**Finding the share of Ga replaced by In at which Sc3Al3Ga5BN12 (P31m) attains a chosen Debye temperature**

At what share of Ga replaced by In does Sc3Al3Ga5BN12 (P31m) reach a Debye temperature of 558.30 K, within 3.00 K? I addressed this with a series of PBEsol calculations in the unnamed plane-wave code. Calculations can be carried out only at the following settings: 40, 60, 80 and 100 %.

I began at 100 % and obtained 492.64 K. My first run, at an end of the range of settings, fell short of the target. With every remaining setting on one side of it, I continued with 80 % and obtained 523.42 K. From a linear estimate through the last two points, the target should lie at roughly 57 %. I chose 60 % as the nearest available setting, which gave 535.24 K. The value moved toward the target without reaching it. I therefore continued to 40 % and obtained 559.97 K. With this value inside the tolerance, I stopped the search after four runs in total.

Below, each of the runs described above appears in the order in which I performed it.

| share replaced (%) | elastic Debye temperature (K) |
|---|---|
| 100 | 492.64 |
| 80 | 523.42 |
| 60 | 535.24 |
| 40 | 559.97 |